### Mn2SeS (P-6m2): finding the pressure that gives the wanted maximum atomic spin moment

Here we look for a pressure that brings the maximum atomic spin moment of Mn2SeS (P-6m2) to 2.07 μB. The tolerance is 0.06 μB. The runs use PBEsol in VASP. The calculations can be done at 0, 5, 10, 15 and 20 GPa. No other settings are available.

At 0 GPa, the first run gives 3.63 μB. The first run sat at one end of the settings, and the value was too high. There is nowhere to go but the other way. So the next run uses 5 GPa, which gives 2.82 μB. From the last two runs, a linear estimate puts the target at about 9.6 GPa. We take 10 GPa, the closest available. It gives 2.40 μB. A straight line through the last two runs reaches the target at about 13.9 GPa. The nearest available setting is 15 GPa. It gives 2.18 μB. The value moved toward the target, but not all the way. The next setting is 20 GPa, further on. There we get 2.03 μB. Good, that is within the tolerance. No more runs are needed. An interpolation between the runs puts exactly 2.07 μB at roughly 18.67 GPa.